### Which biaxial strain in the (0001) plane gives the wanted density for MnTe (NiAs type)

The task is to find the biaxial strain in the (0001) plane at which the density of MnTe (NiAs type) reaches 7.05 g/cm³, within 0.01 g/cm³. Calculations with PBEsol in VASP 6.6.1 answer it. Settings are fixed in advance. They are -1, 0, +1 and +2 %, and runs are possible at these only.

A first calculation at +1 % gives 6.98 g/cm³.

The value so far is too low. It is known that stretching a crystal usually lowers its density. The next setting is therefore -1 %. It gives 7.14 g/cm³.

The last two runs define a straight line. It meets the target near +0.1 %. The run is made at 0 %, the nearest setting, and gives 7.05 g/cm³.

This is within the tolerance. The search ends.